We want the transverse strain of GaIn3Se4 (P3m1) to come to 0.40 %, give or take 0.05 %, and we look for the strain along [1-100] under uniaxial stress that does this. Each run is a MACE-MPA-0+D3(BJ) calculation in MACE 0.3.16. We can only run the calculation at the following settings: -2, -1, +1 and +2 %.

The starting run at +2 % comes out at -0.49 %. So far the result is too low. We know that a crystal that is stretched in one direction usually shrinks across it, and this tells us which side to move to. The next setting is +1 %, and it gives -0.25 %.

Drawing a straight line through the last two points, we expect the target at about -1.7 %. At -2 %, the nearest setting we can use, the result is 0.52 %. The target lies between the results at -2 % and +1 %, so we try -1 %, which lies between them. It gives 0.25 %. No available setting meets the target. The neighbouring settings -2 % and -1 % bracket 0.40 %, yet neither result is within the tolerance. We keep -2 % as the closest, with 0.52 %, and note that a straight line between the two results crosses 0.40 % at about -1.6 %.